This record addresses the following question: at which share of Si replaced by Ge does the mean nearest-neighbour distance of Si (diamond) reach 2.354 Å, within 0.005 Å? The answer is determined by calculations with Tersoff in LAMMPS. The search is restricted to the computed settings, namely 0, 25, 62.5, 75 and 100 %.

At 62.5 %, the initial calculation yields 2.408 Å. The value is higher than required. A second run, at 25 %, is needed to see which way it changes, and it gives 2.367 Å. The change was in the correct direction but too small, so the search continues to 0 %, which gives 2.352 Å. This is within the tolerance, and the search ends here.